Which of 11 crystals that contain cadmium has a minimum direct gap of 1.59 eV, within 0.06 eV? We calculate the minimum direct gap with WC in GPAW 26.7.0, one candidate at a time. The geometries are those relaxed beforehand with PBEsol.

Already known for each candidate is the mean atomic mass, listed here:

| candidate | structure | mean atomic mass (u) |
|---|---|---|
| CdS | zinc blende | 72 |
| MgCdSeS | P3m1 | 62 |
| Mg3Cd3SeS5 | P3m1 | 54 |
| Cd2HgS3 | P3m1 | 87 |
| MgCdSe2 | R3m | 74 |
| MgCdHgSe3 | P3m1 | 96 |
| Cd3Se2S | Imm2 | 88 |
| Cd3Se3O10 | P2_1 | 46 |
| MgGa3InCdO8 | R3m | 42 |
| Cd5Te4Se | I-4 | 115 |
| ZnCd2Te2Se | I-4m2 | 104 |

Earlier results on crystals that contain cadmium guide the selection. Where the mean atomic mass is higher, the minimum direct gap is mostly smaller.

The first calculation treats MgCdHgSe3 and yields 0.24 eV. Since the value is too low, we choose MgCdSeS, whose mean atomic mass is lower at 62 u. Its result is 1.60 eV. This crystal meets the target of 1.59 eV. The search ends after two runs.